Finding the biaxial strain in the (0001) plane that gives MgZnO2 (P3m1) a target maximum zone-centre phonon frequency without LO shift

At which biaxial strain in the (0001) plane does the maximum zone-centre phonon frequency without LO shift of MgZnO2 (P3m1) reach 510.7 cm⁻¹, within 1.0 cm⁻¹? Calculations with PBEsol in the unnamed code answer this. Only the settings 0, +1, +2 and +3 % are available for runs.

The search starts at 0 % with a result of 532.0 cm⁻¹. The value from the first run, made at an end of the range, is too high. The settings left all lie on one side. The next run uses +1 % and yields 523.5 cm⁻¹. The direction was right but the step too short. Going further, to +2 %, gives 515.7 cm⁻¹. Drawing a straight line through the last two runs puts the target at about +2.6 %. The run at +3 %, nearest to it, gives 510.6 cm⁻¹. The result lies within the tolerance of the target, and the search stops after four runs.